This search concerns CaCl2 (fluorite): which biaxial strain in the (001) plane gives a mean nearest-neighbour distance of 2.9341 Å, within 0.0020 Å? Each run is a SevenNet-l3i5+D3(BJ) calculation in SevenNet. We can only run the calculations at 0, +1, +2 and +3 %.

Run one is at 0 %. It gives 2.8859 Å. Our value is too low, and stretching a crystal usually moves its atoms apart. The search therefore moves to +1 %, where we get 2.9016 Å. From the last two runs, a linear estimate points to +3.1 %. Rounding to the nearest available setting, we run at +3 % and obtain 2.9339 Å. That meets the target: at +3 % the value is 2.9339 Å. This took three runs.

Here is every run from the steps above, listed in the order we made them.

| strain (%) | mean nearest-neighbour distance (Å) |
|---|---|
| 0 | 2.8859 |
| 1 | 2.9016 |
| 3 | 2.9339 |